Among 10 crystals of three elements, we seek one whose volume per atom is 14.005 Å³, to within 0.200 Å³. Each candidate is calculated in turn with PBEsol, using VASP 6.6.1. Each candidate's mean atomic mass is known already, and the table below lists it.

```
candidate,mean atomic mass (u)
Sc2InN3 (P2_1/m),41.1
GeP2Te4 (I-4m2),92.1
Ru4Ge3C (R3),79.3
TiTaSi4 (C2/m),56.9
CoMoSi (Amm2),61.0
Al3NiCu (P3m1),40.6
TiNbN2 (Pmm2),42.2
La2V2O7 (Fd-3m),44.7
TiTaSi (Pnma),85.6
WTeO6 (P4cc),50.9
```

For crystals of three elements, earlier results indicate that the volume per atom is mostly larger where the mean atomic mass is higher. The choice of candidate is guided accordingly.

The first calculation, for GeP2Te4, yields a volume per atom of 25.415 Å³.

As the result is too high, we proceed to Al3NiCu, whose mean atomic mass of 40.6 u is lower. The calculation gives 13.962 Å³.

This crystal is therefore the one sought, and the search ends here.